Among 9 crystals of space group F-43m, the target is a maximum zone-centre phonon frequency without LO shift of 252.4 cm⁻¹ to within 20.0 cm⁻¹. Calculations use PBEsol in GPAW and treat one candidate at a time.

The table below lists the mean nearest-neighbour distance of every candidate, taken from earlier calculations.

| candidate | mean nearest-neighbour distance (Å) |
|---|---|
| KGaIn2 | 3.2042 |
| BaCaMgTeO6 | 2.1120 |
| Cd2AuSn | 3.0219 |
| GaCu2Ag | 2.6067 |
| Li2CuSb | 2.7124 |
| CsRbTlSbCl6 | 2.9196 |
| CaLiZn2 | 2.8775 |
| LiCdAuSn | 2.8979 |
| MgAl4PbO8 | 1.9757 |

Among crystals of space group F-43m, a larger mean nearest-neighbour distance has mostly gone with a lower maximum zone-centre phonon frequency without LO shift in earlier results, and the search uses this as a guide.

First, Cd2AuSn is calculated. Its maximum zone-centre phonon frequency without LO shift is 97.6 cm⁻¹. That is too low, so a crystal with a smaller mean nearest-neighbour distance comes next: Li2CuSb, with a mean nearest-neighbour distance of 2.7124 Å. It gives 369.6 cm⁻¹. A straight line through the last two results puts the target at a mean nearest-neighbour distance of about 2.8458 Å. Of the remaining crystals, CaLiZn2 comes nearest (2.8775 Å) and gives 312.0 cm⁻¹. A linear estimate from the last two results points to a mean nearest-neighbour distance near 3.0483 Å. The closest remaining candidate is CsRbTlSbCl6, at 2.9196 Å, with 262.6 cm⁻¹. This crystal meets the target of 252.4 cm⁻¹, and the search stops here.